**Target Young's modulus in crystals that contain boron: candidate search**

The question is which of 11 crystals that contain boron reaches a Young's modulus of 210 GPa within 20 GPa. Calculations with PET-OMAD-S in UPET address one candidate at a time.

For each candidate, the formation energy is already available from earlier calculations. Values are listed below.

```
candidate,structure,formation energy (eV/atom)
Hf2VB6,R-3m,-0.9149
GaInB2N4,P3m1,-0.2467
TaB2,P6/mmm,-0.7194
ZrTa2B6,R-3m,-0.8590
Al5BPN5,P3m1,-1.2629
GaIn4BAs6,Cm,-0.0519
GaBSb2,P3m1,0.2783
CuBSe2,P3m1,0.0700
Al5B2Sb2As5,R3m,-0.1579
YSc2BN4,I4/mmm,-1.1038
GaBN2,P3m1,-0.5802
```

Earlier results for crystals that contain boron show that those with a higher formation energy mostly have a lower Young's modulus. This guides the choice of candidates.

1. The search begins with CuBSe2, which gives 65 GPa.
2. That is too low. Next comes a crystal with a lower formation energy: GaInB2N4, at -0.2467 eV/atom. It gives 208 GPa.

This crystal satisfies the search for 210 GPa. Total: two runs.